Using r2SCAN in the unnamed plane-wave code, I look for the share of Si replaced by Ge at which Si2N2O (Cmc2_1) reaches a lattice parameter a of 9.214 Å, within 0.020 Å. The settings I can compute are limited to 0, 25, 50, 75 and 100 %.

At 25 %, the result is 8.995 Å. This is too low. A single run does not tell me the direction, so I add a run at 0 % and get 8.885 Å. A straight line through the last two runs reaches the target at about 75 %. The nearest available setting is 75 %, which gives 9.221 Å. The value is close enough to 9.214 Å, so I end the search after three runs.